Screening crystals that contain nitrogen by shear modulus

The task is to find, among 15 crystals that contain nitrogen, one with a shear modulus of 151.42 GPa, to within 4.00 GPa. Each candidate needs its own PET-OMat-S calculation in UPET. The table below lists the formation energy of each candidate, taken from earlier calculations.

```
candidate             formation energy (eV/atom)
Hf2W2CN3 (P-6m2)                          −0.724
YAlGa2N4 (Pm)                             −0.908
Sc3Al3GaIn4BN12 (P3)                      −0.772
ZrMo3N4 (C2/m)                            −0.616
MgGeN2 (P-6m2)                            −0.177
In7As2P3N2 (Imm2)                         −0.040
YScIn2N4 (Fmmm)                           −0.774
AlGaPN (I2_12_12_1)                       −0.604
Ge3Sn3N8 (R3)                              0.176
Zr2Hf3CrN6 (P2/m)                         −1.562
ZrTiRuN3 (P3m1)                           −1.005
ZrHf4NbN6 (P3m1)                          −1.680
YMgGaSnN4 (Pm)                            −0.639
Ga5As2P2N (Pm)                            −0.251
ZrTi2WN4 (P-3m1)                          −1.157
```

Earlier results for crystals that contain nitrogen show that a higher formation energy mostly goes with a lower shear modulus. We use this to choose the next candidate.

For Ge3Sn3N8, the first candidate, you obtain 56.56 GPa. Since the value falls short of the target, ZrTi2WN4 comes next, with a lower formation energy of −1.157 eV/atom. It gives 150.93 GPa. That matches the target of 151.42 GPa, and the search ends after two runs.